Finding the biaxial strain in the (11-20) plane that gives GdS (rock salt) the wanted density of states near the Fermi level

At which biaxial strain in the (11-20) plane does the density of states near the Fermi level of GdS (rock salt) reach 0.899 states/eV per atom, within 0.008 states/eV per atom? I answer this question with PBEsol calculations in FLEUR. The settings at which I am able to carry out runs are -3, -1.5, 0 and +1.5 %.

A run at 0 % comes first, and it yields 0.839 states/eV per atom. This falls short of the target. To learn which way the value moves, I need a second run, and at −1.5 % I get 0.783 states/eV per atom. From the last two runs, a straight line suggests about +1.6 %. I take +1.5 %, the nearest available setting, which gives 0.898 states/eV per atom. This result lies within the tolerance of the target value, so no further run is needed.

To close, I list the runs described above in the table below, kept in the order in which I ran them.

```
strain (%)	DOS within 0.4 eV of the Fermi level (states/eV per atom)
0	0.839
-1.5	0.783
1.5	0.898
```